Tuning of the band gap of Ga3In5N8 (P-4) by share of In replaced by Al

The share of In replaced by Al at which the band gap of Ga3In5N8 (P-4) reaches 2.3 eV within 0.1 eV is sought. It is determined by PBE calculations with CP2K. Calculations can be carried out only at 20, 60, 80 and 100 %.

At 100 %, a value of 3.0 eV is obtained. A result above the target was obtained at the very first setting, which lay at one end of the range. Only one direction was therefore left open, and 80 % was run next, giving 2.3 eV. This result lies within the tolerance of the target value, so no further runs were made.